Which pressure gives InCu2Ag (F-43m) a Fermi velocity of 13.385 ×10⁵ m/s, within 0.020 ×10⁵ m/s? Runs with r2SCAN+SOC in the unnamed code settle it. Runs can be done only at 0, 2, 4, 6 and 8 GPa.

The first run, at 0 GPa, gives 13.338 ×10⁵ m/s.
Since the first run, at an extreme setting, came out too low, the search can only move in one direction. 4 GPa is next and yields 13.483 ×10⁵ m/s.
The linear estimate from the last two runs is about 1.3 GPa, so the next run is at 2 GPa, the closest available setting: 13.413 ×10⁵ m/s.
The target 13.385 ×10⁵ m/s is bracketed by the neighbouring settings 0 GPa and 2 GPa, but neither result is close enough, so the search stops without a hit. 2 GPa is closest at 13.413 ×10⁵ m/s. Interpolating linearly yields about 1.3 GPa.